This section follows a search for the share of Be replaced by Hf that gives Be (hcp) a density of 12.116 g/cm³, within 0.500 g/cm³, the density being calculated with PBEsol in VASP 6.6.1. Only the settings 0, 12.5, 50, 75 and 100 % are open to calculation, which means that the value in question has to be located within this fixed set.

We begin at 50 %, where the calculation gives 10.543 g/cm³. This is too low, and since a single run does not show which way to go, a second run is made at 100 %. It gives 13.775 g/cm³.

Taking the last two results as lying on a straight line gives an estimate of about 74 % for the target. The closest setting available is 75 %, where the calculation gives 12.412 g/cm³. With this value inside the tolerance, the search comes to an end.